## Finding the pressure that gives NbB2 (P6/mmm) the wanted Debye temperature

Which pressure gives NbB2 (P6/mmm) a Debye temperature of 832 K, within 2 K? Calculations with PET-OMAD-S in UPET settle this. We pick the answer from 0, 2, 4, 6 and 8 GPa, because those are the only settings we can run.

At 0 GPa, the first calculation yields 810 K.

Our first run sits at an extreme setting, and its value comes out too low. Only settings on one side remain, so we try 4 GPa next, which gives 831 K. The result falls within the tolerance, and we stop after two runs.